# Identifying one of the crystals that contain lithium with a specified volume per atom

Among 13 crystals that contain lithium, a crystal with a volume per atom of 12.473 Å³ is sought, within a tolerance of 0.800 Å³. Each candidate is calculated in turn, with r2SCAN in the unnamed code.

As a guide, the mean atomic mass of each candidate is tabulated below.

```
candidate	mean atomic mass (u)
LiAlO2 (P6_3/mmc)	16.48
KLiTa2O6 (Fm-3m)	50.39
Li2MnN2 (P-3m1)	19.37
Li2YSbSe4 (P2/m)	67.55
LiAu2 (CdI2 type)	133.63
BaSrLi2Bi2 (P-3m1)	109.46
Li5MoP2N (P4/mmm)	22.96
LiTaNbAgO6 (R3)	48.47
LiAg3 (Cu3Au type)	82.64
Li5BrCl4 (I4/mmm)	25.64
Li2In4Bi2Se3S (C2)	96.67
NaLi3F4 (Pm-3m)	14.98
LiCoIrSi (P3m1)	71.54
```

Among crystals that contain lithium, a higher mean atomic mass has in earlier results mostly gone with a larger volume per atom, and the selection is made accordingly.

The first calculation, for LiAlO2, yielded 9.697 Å³. Too low. Following the rule of thumb, Li5BrCl4 was chosen next for its higher mean atomic mass of 25.64 u, and it gave 17.539 Å³. The straight line through the two latest results met the target at a mean atomic mass of about 19.72 u, and Li2MnN2, at 19.37 u, was the nearest candidate left. It gave 8.266 Å³. The result falls short of the target. The next candidate is therefore Li5MoP2N, whose mean atomic mass is higher at 22.96 u. Its result was 12.612 Å³. This identifies the crystal in question, and no further candidates were examined.